SiO2 (Ima2): the biaxial strain in the (001) plane is sought at which the volume per atom equals 18.025 Å³ within 0.060 Å³. Runs use CHGNet 0.3.0 in the chgnet package. The available settings are limited to -1, 0, +1 and +2 %.

The first run, at +2 %, gives 19.304 Å³. The last result was too high. Given that stretching a crystal usually gives it more volume, +1 % is chosen next. It yields 18.824 Å³. From a straight line through the two latest results, the target is expected near -0.7 %. At -1 %, the nearest setting available, the result is 18.012 Å³. The target is 18.025 Å³, and this result is within tolerance. The search ends after three runs.